Adjusting the strain along [100] under uniaxial stress to reach a required transverse strain of YbH2 (Pnma)

At which strain along [100] under uniaxial stress does the transverse strain of YbH2 (Pnma) come to -0.350 %, within 0.040 %? This was determined from PBEsol calculations in VASP 6.6.1. It should be kept in mind that calculations are possible at -2, -1, +1 and +2 % and at no other settings.

The initial run was done at +1 % and yields -0.195 %. The value so far is too high. Since a crystal that is stretched in one direction usually shrinks across it, the next run uses +2 %, which gives -0.362 %. That lies within the tolerance, and no further runs were needed. Interpolating between the runs, a value of exactly -0.350 % is estimated at about +1.93 %.